Finding the biaxial strain in the (100) plane at which Si3Ge4Sn (Cm) reaches the wanted mean nearest-neighbour distance

At which biaxial strain in the (100) plane does the mean nearest-neighbour distance of Si3Ge4Sn (Cm) come to 2.4209 Å, within 0.0020 Å? We answer this with r2SCAN calculations in the unnamed plane-wave code. At present, runs can be done only at -1.5, -0.75, 0, +0.75 and +1.5 %.

The first run, at +0.75 %, gives 2.4394 Å.

It is known that stretching a crystal usually moves its atoms apart. With the value too high, the next setting is 0 %, and it gives 2.4308 Å.

By a straight line through the last two points, the target lies near -0.86 %. At -0.75 %, the closest available, the result is 2.4213 Å.

The result meets the target of 2.4209 Å within tolerance, and the search is complete.